Among 12 crystals that contain nitrogen, a volume per atom of 12.83 Å³, within 0.30 Å³, is sought. Each candidate is calculated in turn with r2SCAN+D4 in VASP. The mean atomic mass of each candidate is already known:

```json
[
  {"candidate": "InAlN2 (P-4m2)", "mean atomic mass (u)": 42},
  {"candidate": "Al4PN3 (Cm)", "mean atomic mass (u)": 23},
  {"candidate": "AlNO4 (I-4)", "mean atomic mass (u)": 17},
  {"candidate": "B2AsN (P-4m2)", "mean atomic mass (u)": 28},
  {"candidate": "AlN (wurtzite)", "mean atomic mass (u)": 20},
  {"candidate": "AlGa4As3N2 (R3m)", "mean atomic mass (u)": 56},
  {"candidate": "GaN (zinc blende)", "mean atomic mass (u)": 42},
  {"candidate": "Ga2PN (P-4m2)", "mean atomic mass (u)": 46},
  {"candidate": "BN (zinc blende)", "mean atomic mass (u)": 12},
  {"candidate": "InN (WC type)", "mean atomic mass (u)": 64},
  {"candidate": "InB2PN2 (P3m1)", "mean atomic mass (u)": 33},
  {"candidate": "Ga4P3N (P-43m)", "mean atomic mass (u)": 48}
]
```

For crystals that contain nitrogen, earlier results link a higher mean atomic mass to a larger volume per atom in most cases. The choice follows this rule.

1. The search starts with InB2PN2, which gives 10.17 Å³.
2. The value falls short of the target, so the next candidate has a higher mean atomic mass. Ga2PN, at 46 u, gives 15.21 Å³.
3. Too high. Next is a crystal with a lower mean atomic mass: InAlN2, at 42 u. It gives 12.69 Å³.

That is close enough to the target, and this crystal is the one looked for.